This section asks one question. What pressure gives AlNi (CsCl type) a volume per atom of 11.46 Å³, within 0.03 Å³? Runs with r2SCAN in GPAW settle it. Only the settings 0, 2.5, 5 and 10 GPa are available for runs.

At 0 GPa, the first run yields 11.77 Å³. The value so far is too high. It is known that pressure lowers the volume per atom. The next run therefore used 2.5 GPa and gave 11.61 Å³.

Drawing a straight line through the last two results gives about 4.8 GPa. The run at 5 GPa, the nearest setting, yields 11.46 Å³. This is within the tolerance, and the search ends.

The runs are collected below in the order in which they were done.

\begin{tabular}{lr}
\hline
pressure (GPa) & volume per atom (Å³) \\
\hline
0 & 11.77 \\
2.5 & 11.61 \\
5 & 11.46 \\
\hline
\end{tabular}